We search 11 crystals with the Heusler structure for a linear thermal expansion coefficient at 300 K of 17.16 ×10⁻⁶/K within 0.40 ×10⁻⁶/K, running PBEsol in Quantum ESPRESSO for one candidate after another. Previous calculations provide the shear modulus of every candidate, as listed below.

```
candidate,shear modulus (GPa)
LiAlCu2,48.1
Al2NiRu,92.5
AlRu2W,56.9
Li2AgAu,15.8
LiIn2Pt,35.4
CuRh2Sn,72.3
LiAlAg2,37.7
TiTaNb2,27.0
ZrZnAg2,26.7
YAlAg2,20.8
LiAl2Ir,67.4
```

Previous results for crystals with the Heusler structure show shear modulus and linear thermal expansion coefficient at 300 K moving in opposite directions in most cases, with a higher shear modulus usually paired with a smaller linear thermal expansion coefficient at 300 K. This guides the selection. For CuRh2Sn, the first candidate, the calculated linear thermal expansion coefficient at 300 K is 9.67 ×10⁻⁶/K. Below the target, so the search turns to a lower shear modulus. LiAlCu2, at 48.1 GPa, yields 17.12 ×10⁻⁶/K. This crystal matches the target of 17.16 ×10⁻⁶/K, and the search ends after two runs.